The task is to find, among 9 crystals that contain germanium, one whose effective electron mass is 0.61 mₑ to within 0.02 mₑ. Each candidate is calculated separately with BLYP in VASP 6.6.1. Before these calculations, the structures had been relaxed with r2SCAN. We begin from earlier calculations, which give the following band gap for the candidates.

| candidate | band gap (eV) |
|---|---|
| Hf5GeN8 (R-3m) | 0.71 |
| Hf2GeN4 (Imma) | 1.02 |
| HfGe2N4 (spinel) | 2.47 |
| SiGe5N8 (Pm) | 2.65 |
| Si6GeSnO16 (C2) | 4.07 |
| SiGeO4 (Cc) | 4.68 |
| Si3GeO8 (C2) | 4.94 |
| Ge3N4 (Fd-3m) | 2.29 |
| SiGe3N4O2 (P1) | 3.44 |

In crystals that contain germanium, as earlier results show, the effective electron mass is mostly larger where the band gap is larger. This points to which candidate to take.

We begin with Hf5GeN8. Its effective electron mass comes out as 0.28 mₑ.

The result is below the target. We therefore turn to a crystal with a larger band gap, namely SiGe3N4O2 (3.44 eV), and obtain 0.39 mₑ.

Too low. A larger band gap should help, so the next candidate is Si3GeO8, with a band gap of 4.94 eV. It gives 0.60 mₑ.

No further crystals need to be checked, since this one is within the tolerance of the target.